For AlInAs2 (P3m1), the thickness of a film with (11-20) faces that gives a mean nearest-neighbour distance of 2.492 Å, within 0.001 Å, is sought here with r2SCAN in VASP. Calculations can be carried out only at the following settings: 4.1, 8.3, 12.4 and 16.6 Å.

The search starts at 12.4 Å, which gives 2.489 Å. To find the direction, a second run is made at 4.1 Å, because the first value is too low. The result is 2.448 Å. The last step went the wrong way, so the next run is at 16.6 Å, on the other side. It gives 2.492 Å. This meets the target of 2.492 Å within the tolerance, and no further runs are needed after three runs.